Finding the right biaxial strain in the (100) plane for a chosen mean nearest-neighbour distance in BaSrCoNiO5 (Pmmm)

At which biaxial strain in the (100) plane does the mean nearest-neighbour distance of BaSrCoNiO5 (Pmmm) reach 2.0631 Å, within 0.0007 Å? Calculations with PBE in VASP can answer this. Runs were possible at a fixed set of settings only. These were -4.5, -3, -1.5 and 0 %.

At 0 %, the calculation gives 2.0645 Å. It is known that stretching a crystal usually moves its atoms apart. With the value too high, the search turns to −3 %. The result there is 2.0587 Å. Somewhere between −3 % and 0 % is the right setting. We test −1.5 % and get 2.0627 Å. This is close enough to the target of 2.0631 Å. The search stops after three runs.